The target is a bulk modulus of 25.97 GPa, with a tolerance of 5.00 GPa, among 13 crystals that contain oxygen. Each candidate is calculated separately with MACE-MPA-0 in MACE 0.3.16.

The formation energy of each candidate is already known from earlier calculations:

| candidate | structure | formation energy (eV/atom) |
|---|---|---|
| ScInCdO4 | Imma | -2.274 |
| ZrSi3O8 | Cmmm | -2.805 |
| Ba2NbBiO6 | Fm-3m | -2.569 |
| Sr3Pt2O7 | C2/m | -1.777 |
| Sc2SiSnO7 | Cm | -2.925 |
| BaNbSbO6 | P312 | -2.479 |
| Na6S5O | P3 | -0.921 |
| Al3InO6 | C2/m | -2.706 |
| BaCaHf2O6 | P4mm | -3.482 |
| Ba2SrCaTi4O12 | I4/mmm | -3.234 |
| Mg2GeH2O5 | Imm2 | -2.076 |
| LaAl2BiO6 | R3 | -2.837 |
| BaCaMg2O4 | P4/mmm | -2.520 |

For crystals that contain oxygen, earlier results link a higher formation energy to a lower bulk modulus in most cases. This is used to pick the next candidate.

Starting with ZrSi3O8, the calculated bulk modulus is 244.86 GPa. Too high. The next candidate is Na6S5O, whose formation energy is higher at -0.921 eV/atom, and it gives 26.88 GPa. That result is within the tolerance of the target, so this is the crystal the search was after.